You wanted to know at which biaxial strain in the (001) plane ScNbPb2O6 (Amm2) has a strain normal to the plane of 1.6 %, to within 0.2 %. I ran LAK in VASP at several settings to find out. Only -2, -1, +1 and +2 % are available as settings for these runs.

First I tried +2 % and got -1.5 %.

With the current value too low, and given that a crystal that is stretched in a plane usually gets thinner across it, the sensible next step was -1 %. It produced 0.8 %.

Going by a straight line through the last two points, about -2.0 % should hit the target. The nearest setting, -2 %, gave 1.6 %.

That was close enough, so the search ended after three runs.